The question here is at which biaxial strain in the (001) plane the volume per atom of Si3Sn2 (Cm) reaches 25.971 Å³, within 0.050 Å³. Calculations with GFN1-xTB in tblite answer it. Keep in mind that we can only run the calculations at -2, -1, 0, +1 and +2 %, so the answer has to be one of those settings.

I started at -2 %, which gives 25.209 Å³. The current result is too low, and stretching a crystal usually gives it more volume. Putting those two together, the next setting to try was 0 %. It gave 25.699 Å³. Drawing a straight line through the last two results puts the target at roughly +1.1 %. The closest setting I could use is +1 %, and it gives 25.959 Å³. That is within the tolerance, so the search stops here.